The biaxial strain in the (0001) plane is varied until the calculated in-plane stress of Co8RhIr (P3m1) comes within 0.70 GPa of −3.63 GPa. All runs use MACE-MPA-0 in MACE 0.3.16. Results may be obtained at -1.5, -0.75, +0.75 and +1.5 %, but not at intermediate or other settings.

Starting at +0.75 %, the calculation gives 3.52 GPa. At this stage the result was too high. It is known that more stretching needs more tensile stress. Accordingly, the search moved to −0.75 %, where the calculated value was −3.81 GPa. This result lies within the tolerance, and the search ended. An interpolation between the runs gives about −0.713 % for exactly −3.63 GPa.